### Selecting among crystals of space group Imm2 that contain antimony by Young's modulus

Which of 13 crystals of space group Imm2 that contain antimony has a Young's modulus of 79 GPa, within 2 GPa? The Young's modulus is calculated with PET-MAD-S 1.6 in UPET, one candidate at a time.

The formation energy of every candidate is already known from earlier calculations. The table lists these values.

| candidate | formation energy (eV/atom) |
|---|---|
| Ga5Sb2As2P | -0.34 |
| In5Sb3P2 | -0.26 |
| Al3SbAsP | -0.49 |
| AlGa2SbAs2 | -0.38 |
| Al5Sb4P | -0.32 |
| GaInTlSb3 | -0.12 |
| Ga5SbAs2P2 | -0.40 |
| GaInBSb3 | 0.12 |
| In3SbAsP | -0.30 |
| Ga2InSbP2 | -0.33 |
| Ga3SbAsP | -0.35 |
| In5Sb4As | -0.26 |
| GaIn2BiSb2 | -0.16 |

Among crystals of space group Imm2 that contain antimony, a higher formation energy mostly goes with a lower Young's modulus, as earlier results show. The search uses this to pick candidates.

First comes In5Sb3P2, whose Young's modulus is 61 GPa.

The result is too low. With a lower formation energy of -0.40 eV/atom, Ga5SbAs2P2 is next and gives 103 GPa.

Linear estimate for the formation energy: about -0.32 eV/atom. The nearest remaining candidate, Al5Sb4P at -0.32 eV/atom, gives 78 GPa.

This is the crystal sought. It was found after three runs.